The aim is to find the biaxial strain in the (001) plane at which MgO (rock salt) has a minimum direct gap of 4.64 eV to within 0.02 eV, using PBE in Elk. Relaxation of the structures had been done with PBEsol ahead of these runs. Only 0, +0.8, +1.6 and +2.4 % can be used as settings for the runs.

At 0 % the result is 4.76 eV. Starting from an extreme setting gave a value above the target. That leaves only the settings on one side, and +0.8 % comes next, at 4.64 eV. That is within the tolerance of the target, so the search stops here.